At which thickness of a hydrogen-capped film with (001) faces does the electron affinity of Ge (diamond) reach 3.23 eV, within 0.02 eV? Calculations with LDA in SIESTA answer this. The runs are limited to 4.3, 5.7, 7.1 and 8.5 Å.

The first run, at 7.1 Å, gives 3.48 eV. The value is too high. With one point the direction is unclear. At 5.7 Å, the second run gives 3.27 eV. Not far enough yet. Continuing in the same direction to 4.3 Å gives 3.23 eV. The result lies within the tolerance. No further runs are needed.